### A survey of crystals of space group R3m in search of a wanted minimum optical phonon frequency

Which of 12 crystals of space group R3m has a minimum optical phonon frequency of 40 cm⁻¹, within 4 cm⁻¹? We answer this by calculating candidates one by one with SevenNet-0 in SevenNet. The table below lists the bulk modulus of each candidate, taken from earlier calculations.

```
candidate   bulk modulus (GPa)
Zn3Cu2O5                   127
Ti2TaCo8W                  212
HfTaSiC                    174
BaZrO2F2                   114
Ti4CrFe2Cu                 156
Si4GeSn2                    59
Ga2Cd3O6                   117
CaHfO2F2                   129
Al2SbAs                     55
HfTaC                      207
TiNb3CN3                   284
Al3InSb2P2                  53
```

Since earlier results for crystals of space group R3m show that a higher bulk modulus mostly goes with a higher minimum optical phonon frequency, this trend serves as a guide in the search.

A first calculation for TiNb3CN3 yields a minimum optical phonon frequency of 83 cm⁻¹.

This is too high, so we turn to a crystal with a lower bulk modulus: Ti2TaCo8W, with 212 GPa. It gives 48 cm⁻¹.

A straight line through the last two results puts the target at a bulk modulus of about 196 GPa. Of the remaining candidates, HfTaC comes nearest with 207 GPa, and it gives 122 cm⁻¹.

The result for HfTaC moved away from the target, against the rule of thumb, so the bulk modulus is evidently not all that matters. Being above the target, this points to a lower bulk modulus, so we try Al3InSb2P2 at 53 GPa. It yields 39 cm⁻¹.

The result for Al3InSb2P2, 39 cm⁻¹, is within the tolerance, so the search ends here after four runs.